Target for this series: a mean nearest-neighbour distance of 1.525 Å for C (diamond), within 0.002 Å, by adjusting the biaxial strain in the (001) plane. Calculations are done with PET-MAD-S 1.6 in UPET. Calculations could be carried out only at the following settings: -2, -1, 0, +1 and +2 %.

Starting at 0 %, the calculation yielded 1.540 Å.

Given that stretching a crystal usually moves its atoms apart, a value that is too high indicates on which side the next setting should lie. Accordingly, -1 % was chosen and gave 1.531 Å.

The last two results, joined by a straight line, indicate roughly -1.7 %. At -2 %, the closest setting, the result was 1.522 Å.

No available setting gives a result within the tolerance. The two settings on either side of the target of 1.525 Å are -2 % and -1 %, and the closer of them is -2 %, which gave 1.522 Å. Linear interpolation between their results indicates a setting of about -1.7 %.

The following table lists the runs in the order of their execution.

| strain (%) | mean nearest-neighbour distance (Å) |
|---|---|
| 0 | 1.540 |
| -1 | 1.531 |
| -2 | 1.522 |